### Searching crystals of space group P4/mmm for a given density

Which crystal, of 9 crystals of space group P4/mmm, reaches a density of 4.80 g/cm³, within 0.09 g/cm³? Candidates are calculated singly with PBE in the unnamed code. Known mean atomic mass of the candidates:

| candidate | mean atomic mass (u) |
|---|---|
| Pb2TeS | 144 |
| LiLaTi2O6 | 34 |
| KTa2AgO6 | 60 |
| Fe3Co2Ni | 57 |
| YGa5Co | 71 |
| LuGa5Co | 83 |
| Ba2ScNbO6 | 51 |
| Al5Cu3Pt2 | 72 |
| NbCoSi2 | 52 |

Among crystals of space group P4/mmm, a higher mean atomic mass has mostly gone with a higher density in earlier results. The choice follows this trend.

For Pb2TeS, the first candidate, the density comes out as 7.53 g/cm³. Too high. Next comes Al5Cu3Pt2, with a lower mean atomic mass of 72 u. Result: 8.48 g/cm³. The result for Al5Cu3Pt2 moved away from the target, against the rule of thumb. So the mean atomic mass is not all that counts. The search continues. Since the value is too high, LiLaTi2O6 is tried next for its lower mean atomic mass of 34 u. It gives 4.75 g/cm³. That matches 4.80 g/cm³ within the tolerance. The search stops after three runs.